Finding the biaxial strain in the (0001) plane that gives ReW2MoS8 (P3m1) a chosen mean nearest-neighbour distance

We want the biaxial strain in the (0001) plane at which ReW2MoS8 (P3m1) has a mean nearest-neighbour distance of 2.3970 Å, with a tolerance of 0.0004 Å. Each run is a PBE+D3(BJ) calculation in GPAW. For this question, the set of allowed settings is fixed: -2.4, -1.6, -0.8 and 0 %.

We start at 0 %. The result is 2.4023 Å. The next run uses -1.6 % and gives 2.3968 Å. This choice follows from two facts: the value so far is too high, and stretching a crystal usually moves its atoms apart. The result meets the target of 2.3970 Å within the tolerance. The search stops here.